### Tuning the density of AlGa3P4 (Cm) through the biaxial strain in the (001) plane

For AlGa3P4 (Cm), we search for the biaxial strain in the (001) plane that gives a density of 3.242 g/cm³, within 0.009 g/cm³, using GFN1-xTB as implemented in tblite. We compute this quantity only at -1.5, 0, +1.5 and +3 %.

The first run, at 0 %, gives 3.366 g/cm³. So far the value is too high. The known trend that stretching a crystal usually lowers its density points toward +3 %, and the run there produces 3.247 g/cm³. With this value inside the tolerance around the target of 3.242 g/cm³, the search concludes.